# Which of the crystals that contain gallium has the wanted band gap

The aim is to find, among 11 crystals that contain gallium, one with a band gap of 2.499 eV, within a tolerance of 0.100 eV. The calculations use LDA in SIESTA and are done one candidate at a time.

We already have the mean nearest-neighbour distance of every candidate from earlier calculations. These values are:

```
candidate   structure  mean nearest-neighbour distance (Å)
Ga2BiP          I-42d                                2.455
Al2GaN3          P3m1                                1.893
GaPb2SbO6      P4/mmm                                2.105
Ga2Ge2Se5       P-3m1                                2.637
Sc4GaN5           R3m                                2.035
NaGaSe2         I-42d                                2.510
Sc2GaInO6          R3                                2.002
GaCuO2         Cmc2_1                                1.872
Ga3AlN4        Pmc2_1                                1.905
AlGaSbP          P3m1                                2.432
GaIn4Sb3P2         Cm                                2.573
```

Among crystals that contain gallium, a larger mean nearest-neighbour distance has mostly gone with a smaller band gap in earlier results. We use this to pick the next candidate.

We start with Al2GaN3. Its band gap is 3.270 eV. The result lies above the target, so the search moves to a larger mean nearest-neighbour distance. Sc4GaN5, at 2.035 Å, gives 2.436 eV. The search therefore ends with this crystal.